**Matching a required lattice parameter c of CdPbS2 (P4/mmm) through the pressure**

For CdPbS2 (P4/mmm), the pressure was varied to bring the lattice parameter c to 5.70 Å, within 0.01 Å. Each run was a CHGNet 0.3.0 calculation in the chgnet package. For this question, the available settings were 0, 1.5, 3 and 6 GPa, and each run used one of these values.

The search began at 6 GPa, with a result of 5.61 Å. At this point the value was too low. From physics, pressure usually shortens the lattice parameters. Following this, 1.5 GPa was run next and gave 5.74 Å. A linear estimate from the last two runs put the target at about 2.9 GPa. The closest setting available was 3 GPa, and the run there gave 5.69 Å. This was within the tolerance of the target, so the search ended.

The following table summarises the runs described above in the order in which they were performed.

| pressure (GPa) | c (Å) |
|---|---|
| 6 | 5.61 |
| 1.5 | 5.74 |
| 3 | 5.69 |